Among 9 crystals that contain silicon, I want one whose effective hole mass is 0.65 mₑ, within 0.10 mₑ. I run r2SCAN+rVV10 in VASP 6.6.1, one candidate after another. The structures were relaxed beforehand with r2SCAN.

Each candidate's minimum direct gap, taken from earlier calculations, is shown below.

```
candidate           minimum direct gap (eV)
Na2CaSiO4 (I-42m)                       5.2
Si2GeSnO8 (Immm)                        3.3
ScTaSiGeO8 (I-4m2)                      4.6
ZnSiO3 (Imm2)                           3.2
Y2Si2Se7 (C2/m)                         1.4
Hf3SiO8 (Immm)                          3.3
Si2Ge3Sn (Cc)                           0.8
Si2SnN4 (Imma)                          2.3
HfSi2GeO8 (P3m1)                        4.6
```

I rely on a trend seen in earlier results for crystals that contain silicon: a larger minimum direct gap usually means a larger effective hole mass. Starting with Na2CaSiO4: 3.96 mₑ. The result is above the target, so the next pick has a smaller minimum direct gap. That is Si2Ge3Sn, with 0.8 eV, and it gives 0.13 mₑ. Linear estimate: the target lies near a minimum direct gap of 1.4 eV. The closest remaining candidate is Y2Si2Se7 (1.4 eV), which gives 0.58 mₑ. This is the crystal I was looking for.